## Identifying a crystal with a set isotopically pure lattice thermal conductivity at 300 K among crystals that contain oxygen

Which of 11 crystals that contain oxygen has an isotopically pure lattice thermal conductivity at 300 K of 25 W/(m K), within 1 W/(m K)? We calculate isotopically pure lattice thermal conductivity at 300 K for one candidate at a time, at the PET-MAD-S 1.6 level with UPET. Known values of mean atomic mass for all candidates are given in the following table.

```
candidate          mean atomic mass (u)
Y2Si2O7 (C2/m)                     31.5
ZrO2 (P4_2/nmc)                    41.1
SiO2 (I4_1/amd)                    20.0
SrMoO4 (I4_1/a)                    41.3
NbGaO4 (C2/m)                      37.8
NaNbO2 (P6_3/mmc)                  37.0
ZnGaNO (Pmc2_1)                    41.3
TiSi3O8 (Cmmm)                     21.7
Ba2SnO4 (I4/mmm)                   65.3
GaAgO2 (P6_3/mmc)                  52.4
LiCoO2 (R-3m)                      24.5
```

Guided by earlier results for crystals that contain oxygen, in which a higher mean atomic mass mostly accompanies a lower isotopically pure lattice thermal conductivity at 300 K, the search picks candidates accordingly. Starting with NbGaO4 yields 8 W/(m K). Next is Y2Si2O7, whose mean atomic mass of 31.5 u is lower. Its result is 10 W/(m K). Since the value is too low, LiCoO2 is tried next, having a lower mean atomic mass of 24.5 u. It yields 25 W/(m K). Matching the target of 25 W/(m K), this crystal is the one sought, found after three runs.